### Setting the biaxial strain in the (001) plane for a target density in Ta6AlAg (Pm-3)

Calculations with LDA in GPAW are used to find the biaxial strain in the (001) plane at which the density of Ta6AlAg (Pm-3) comes to 15.23 g/cm³, within 0.02 g/cm³. The available runs cover -0.75, 0, +0.75 and +1.5 % and nothing in between.

At 0 %, the first calculation yields 15.10 g/cm³.

So far the result is too low, and stretching a crystal usually lowers its density. That points the search toward −0.75 %, where the value becomes 15.24 g/cm³. This lies close enough to the target to end the search.